The formation energy of crystals of three elements: a targeted screening

The formation energy of 10 crystals of three elements is to be calculated with PBE+rVV10L in VASP, one candidate at a time, until one meets 0.2555 eV/atom within 0.0500 eV/atom. The following table collects the mean atomic mass, which is known in advance for all candidates.

```
candidate  structure  mean atomic mass (u)
TaNbW2        P4/mmm                 160.4
TiCu4S4        I-42m                  47.8
Ge4SnPb3       P-43m                 128.9
Ge2N2O        Cmc2_1                  37.9
HfWO4         P4/mmm                  71.1
Ta2Al3Ru3       Pmmm                  93.3
LaZn3Si2      P6/mmm                  65.2
Ta2Ni3Ru3       Pmmm                 105.1
Zr3Ge4Sn       P-43m                  85.4
CoBiO3          P4mm                  63.2
```

Among crystals of three elements, a higher mean atomic mass has mostly gone with a higher formation energy in earlier results, which helped direct the search.

The first calculation, for TiCu4S4, yields -0.6520 eV/atom. This is too low, so a crystal with a higher mean atomic mass comes next: Ta2Al3Ru3, whose mean atomic mass is 93.3 u. It gives -0.4196 eV/atom. With the result too low, the search moves to Ge4SnPb3, whose mean atomic mass of 128.9 u is higher, and obtains 0.2291 eV/atom. This crystal therefore meets the target of 0.2555 eV/atom, which completes the search after three runs.